A target electron affinity among sheets that contain chlorine

An electron affinity of 3.277 eV, within 0.080 eV, is the target for a search among 10 sheets that contain chlorine. Each candidate is calculated in turn with PW91 in GPAW 26.7.0. The table below lists the mean nearest-neighbour distance of each candidate, taken from earlier calculations.

```json
[
  {"candidate": "YCl3", "mean nearest-neighbour distance (Å)": 2.65},
  {"candidate": "InCl3", "mean nearest-neighbour distance (Å)": 2.56},
  {"candidate": "Mg3BrCl5", "mean nearest-neighbour distance (Å)": 2.54},
  {"candidate": "CaCdCl4", "mean nearest-neighbour distance (Å)": 2.69},
  {"candidate": "MgCl2", "mean nearest-neighbour distance (Å)": 2.52},
  {"candidate": "ZnCdCl4", "mean nearest-neighbour distance (Å)": 2.52},
  {"candidate": "Mg3Br4Cl2", "mean nearest-neighbour distance (Å)": 2.60},
  {"candidate": "MgCdCl4", "mean nearest-neighbour distance (Å)": 2.56},
  {"candidate": "BiCl3", "mean nearest-neighbour distance (Å)": 2.75},
  {"candidate": "Mg3Br5Cl", "mean nearest-neighbour distance (Å)": 2.63}
]
```

Earlier results for sheets that contain chlorine show that those with a larger mean nearest-neighbour distance mostly have a larger electron affinity. For sheets that contain chlorine, this is used to guide the choice.

1. Calculation of the first candidate, CaCdCl4, yields 4.058 eV.
2. A smaller mean nearest-neighbour distance is sought because the last value is too high. The candidate Mg3Br4Cl2 (2.60 Å) is taken and gives 2.576 eV.
3. A linear estimate from the last two results places the target at a mean nearest-neighbour distance near 2.64 Å. The closest remaining candidate is YCl3, at 2.65 Å, which yields 3.319 eV.

This result is close enough to 3.277 eV, and the crystal is taken as the one sought. In total, three runs were made.